Using the unnamed code with rVV10, runs at several settings were made to find the biaxial strain in the (10-10) plane at which the density of PtS2 (CdI2 type) is 7.37 g/cm³, within 0.03 g/cm³. Only the settings -3, -1.5, 0, +1.5 and +3 % were available for the runs.

Starting at 0 %, the calculation returns 7.51 g/cm³.

Physics gives a clear hint here: stretching a crystal usually lowers its density. With the value too high, the next setting to try was +3 %, and it produced 7.19 g/cm³.

According to a straight line through the last two points, the target lies at about +1.3 %. The nearest setting that can be used is +1.5 %, which gives 7.35 g/cm³.

Since this result lies within the tolerance, the search was complete after three runs.

To give a complete picture, the runs are set out below in the same order in which they were made.

```
strain (%),density (g/cm³)
0,7.51
3,7.19
1.5,7.35
```